The aim is to set the pressure so that Ga2CuAuO4 (P-6m2) reaches a mean nearest-neighbour distance of 1.936 Å, to within 0.001 Å. Calculations with r2SCAN in VASP are used for this. Calculations can be run at 0, 3, 6 and 9 GPa, and at no other setting.

Run one, at 0 GPa, returns 1.954 Å. So far the value is too high. Since pressure usually brings the atoms closer together, the search moves to 6 GPa. The result is 1.936 Å. This meets the target of 1.936 Å. We stop here.